## Screening hydrogen interstitials for a target defect formation energy

Task: find which of 12 hydrogen interstitials has a defect formation energy of 1.07 eV, within 0.09 eV. The defect formation energy is calculated for one candidate at a time, with PBEsol in Quantum ESPRESSO 7.5. The table lists the maximum shift of a host atom for each candidate, from earlier calculations.

| candidate | crystal structure | defect | max. shift of a host atom (Å) |
|---|---|---|---|
| In4SbP3 | I-42m | H interstitial, cell of 33 atoms | 0.568 |
| Ti2N | P4_2/mnm | H interstitial, cell of 25 atoms | 0.020 |
| Sr3AsCl3 | Pm-3m | H interstitial, cell of 29 atoms | 0.128 |
| Si | Cmcm | H interstitial, +1% biaxial strain in the (11-20) plane, cell of 33 atoms | 0.445 |
| WMo2C3 | P-6m2 | H interstitial, cell of 25 atoms | 0.043 |
| K | fcc | H interstitial, cell of 28 atoms | 0.280 |
| HfB2 | P6/mmm | H interstitial, +1.6% biaxial strain in the (0001) plane, cell of 25 atoms | 0.050 |
| Cr | bcc | H interstitial, cell of 33 atoms | 0.085 |
| W | bcc | H interstitial, cell of 33 atoms | 0.065 |
| HfO2 | Pca2_1 | H interstitial, cell of 25 atoms | 0.131 |
| Ti3Al | P6_3/mmc | H interstitial, cell of 25 atoms | 0.024 |
| Pt | fcc | H interstitial, cell of 28 atoms | 0.035 |

The choice follows a trend seen in earlier results. For hydrogen interstitials, those with a larger maximum shift of a host atom mostly have a higher defect formation energy.

Run 1 is the H interstitial in W. The defect formation energy comes out at 0.78 eV.

Below target. Next candidate: the H interstitial in Sr3AsCl3, whose maximum shift of a host atom is larger at 0.128 Å. Result: 1.09 eV.

This is the crystal that was looked for. The search ends after two runs.